### Finding the right share of Zn replaced by Ga for a chosen lattice parameter c in ZnSiAs2 (R3m)

At which share of Zn replaced by Ga does the lattice parameter c of ZnSiAs2 (R3m) reach 19.438 Å, within 0.008 Å? Calculations with PBE in the unnamed code can answer this. Runs were possible at a fixed set of settings only. These were 0, 7.69, 14.29 and 25 %.

The search begins at 25 %, with a result of 19.340 Å. With 14.29 %, the value is 19.412 Å. This setting comes next because the first run, at one end of the range, gave a value that was too low. Only one side was left to try. Draw a straight line through the last two points. It reaches the target near 10.4 %. At 7.69 %, the nearest option, the result is 19.452 Å. The best the search can offer is 7.69 %, with 19.452 Å. It is not within the tolerance. The target of 19.438 Å lies between the results for the neighbouring settings 7.69 % and 14.29 %. On a straight line between those results, it would be reached at about 10.0 %.